# Finding a match for a given defect formation energy in lithium interstitials in crystals that contain carbon

This memo tracks a search over 8 lithium interstitials in crystals that contain carbon. Target defect formation energy: -0.79 eV, within 0.10 eV. Runs use MACE-MPA-0 in MACE, one crystal at a time.

From earlier calculations, the maximum shift of a host atom of every candidate is known. It is listed below.

\begin{tabular}{lrrr}
\hline
candidate & crystal structure & defect & max. shift of a host atom (Å) \\
\hline
CaCO3 & R-3c & Li interstitial, cell of 41 atoms & 0.2 \\
GeC7 & P-43m & Li interstitial, cell of 65 atoms & 0.1 \\
SiPbC2 & P3m1 & Li interstitial, cell of 37 atoms & 0.1 \\
HC2N3 & Cmc2\_1 & Li interstitial, cell of 73 atoms & 0.8 \\
LiC & Immm & Li interstitial, cell of 33 atoms & 0.1 \\
Si14GeC & P-4m2 & Li interstitial, cell of 33 atoms & 0.1 \\
C & C2/m & Li interstitial, cell of 33 atoms & 0.1 \\
SiC & P6\_3mc & Li interstitial, cell of 49 atoms & 0.1 \\
\hline
\end{tabular}

In earlier results for lithium interstitials in crystals that contain carbon, maximum shift of a host atom and defect formation energy mostly move in opposite directions. A larger maximum shift of a host atom points to a lower defect formation energy. The next candidate is picked on that basis.

The first run is on the Li interstitial in GeC7. It gives 2.79 eV.

Too high. Next is a crystal with a larger maximum shift of a host atom: the Li interstitial in HC2N3, at 0.8 Å. It gives -0.80 eV.

The target was -0.79 eV. This crystal meets it, so the search stops.